## Screening crystals of space group R3m that contain selenium for a target band gap

Target band gap 1.842 eV, tolerance 0.060 eV, among 10 crystals of space group R3m that contain selenium. Calculations one candidate at a time, LDA in FLEUR MaX-R8.1. All structures had been relaxed with r2SCAN prior to the calculations. Each candidate's mean atomic mass is already available:

<table>
<tr><th>candidate</th><th>mean atomic mass (u)</th></tr>
<tr><td>AlCdAsSe</td><td>73.3</td></tr>
<tr><td>CdPbTeSe</td><td>131.5</td></tr>
<tr><td>ZnHgTeSe</td><td>118.1</td></tr>
<tr><td>Zn2TeSe</td><td>84.3</td></tr>
<tr><td>ZnAlSeN</td><td>46.3</td></tr>
<tr><td>Sn4Se3S5</td><td>72.7</td></tr>
<tr><td>ZnAlSbSe</td><td>73.3</td></tr>
<tr><td>Mg2TeSe</td><td>63.8</td></tr>
<tr><td>ZnAlPSe</td><td>50.6</td></tr>
<tr><td>ZnAlAsSe</td><td>61.6</td></tr>
</table>

Among crystals of space group R3m that contain selenium, those with a higher mean atomic mass have mostly had a smaller band gap in earlier results. The choice follows this trend. First run on Mg2TeSe: 1.544 eV. Since the value is below the target, ZnAlPSe follows, with its lower mean atomic mass of 50.6 u. It gives 1.821 eV. This crystal meets the target within tolerance, found after two runs. End of search.